Finding a crystal with a set formation energy among crystals of space group P2_1/c that contain germanium

The goal is a formation energy of -0.51 eV/atom, to within 0.08 eV/atom, among 12 crystals of space group P2_1/c that contain germanium. Candidates are calculated one after another with PBE+U in VASP 6.6.1.

For all candidates, the mean atomic mass is known in advance:

| candidate | mean atomic mass (u) |
|---|---|
| Zn3FeGe2O8 | 38 |
| EuPt2Ge2 | 137 |
| Cr2FeGe2O8 | 33 |
| V2FeGe2O8 | 33 |
| Mg3CoGe2O8 | 29 |
| V3Ge2O8 | 33 |
| Gd2Re3Si2Ge2 | 119 |
| Mn3Ge2O8 | 34 |
| EuNiGe | 94 |
| Mg3MnGe2O8 | 29 |
| Gd2Ni3SiGe | 84 |
| FeNi3Ge2O8 | 36 |

Guide for the choice: in earlier results for crystals of space group P2_1/c that contain germanium, the formation energy was mostly higher where the mean atomic mass was higher. Gd2Re3Si2Ge2 comes first and gives -0.41 eV/atom. The value exceeds the target, so the next candidate has a lower mean atomic mass. EuNiGe, at 94 u, gives -0.55 eV/atom. This crystal matches the target value -0.51 eV/atom, so the search stops after two runs.